Calculations with CHGNet 0.3.0 in the chgnet package are used to find at which biaxial strain in the (001) plane the volume per atom of Ag (C2/m) comes to 18.085 Å³, within 0.020 Å³. The available settings are -2.4, 0, +1.2 and +2.4 %. No other settings can be run.

The first run, at +2.4 %, gives 18.147 Å³. The current result is too high. It is known that stretching a crystal usually gives it more volume. This points to +1.2 %, which gives 18.086 Å³. The target is met within the tolerance, and the search is complete.